Tuning the pressure of Si (Pm-3m) by volume per atom

The pressure of Si (Pm-3m) should come to −9.9 GPa, within 1.0 GPa. The volume per atom that achieves this is sought with LDA in the unnamed code. At 13.742, 14.991, 15.616, 15.638 and 17.49 Å³ a run is possible, and at no other setting.

Run one: 14.991 Å³, giving 5.4 GPa. The value so far is too high. Since a smaller volume means a higher pressure, the next setting is 15.638 Å³. It gives 0.0 GPa. By a linear estimate, the target lies near 16.824 Å³. The next run uses the nearest setting, 17.49 Å³, and returns −9.5 GPa. This lies within the tolerance. Done in three runs.